**The minimum direct gap of ZnS (zinc blende) as a function of biaxial strain in the (111) plane**

The question for ZnS (zinc blende) is at which biaxial strain in the (111) plane its minimum direct gap reaches 4.100 eV, within 0.006 eV. We answer it with PBE0@PBE calculations in GPAW. The crystal structures used here had been relaxed beforehand with r2SCAN. The calculations can only be run at the following settings: -1, -0.5, 0, +0.5 and +1 %.

The search begins at 0 %, where the value is 4.069 eV. We are below the target, and with only one run the way forward is not clear. At +1 % the value is 3.933 eV.

That step went in the wrong direction. A run on the other side, at -1 %, yields 4.101 eV. Since this lies within the tolerance, no further runs are needed. In total the search took three runs. Interpolating between the calculated points gives about -0.969 % as the setting for exactly 4.100 eV.